Using UPET with PET-OMat-S, a series of runs for Mo5SiB2 (I4/mcm) was made to locate the pressure that gives a volume per atom of 11.954 Å³ to within 0.040 Å³. Runs are restricted to 0, 5, 10, 15 and 20 GPa.

A value of 12.693 Å³ is obtained in the first run, at 0 GPa. So far the result is too high, and pressure lowers the volume per atom. The search therefore moves to 5 GPa, where the value is 12.458 Å³.

A straight line through the last two runs reaches the target at about 15.7 GPa. The nearest available setting is 15 GPa, which gives 12.053 Å³. The last step went in the right direction but not far enough, so the next run is at 20 GPa, which gives 11.876 Å³. Although 11.954 Å³ falls between the results for the neighbouring settings 15 GPa and 20 GPa, neither comes within the tolerance. Of the two, 20 GPa is closer, giving 11.876 Å³. Interpolating linearly between them places the target at about 17.8 GPa.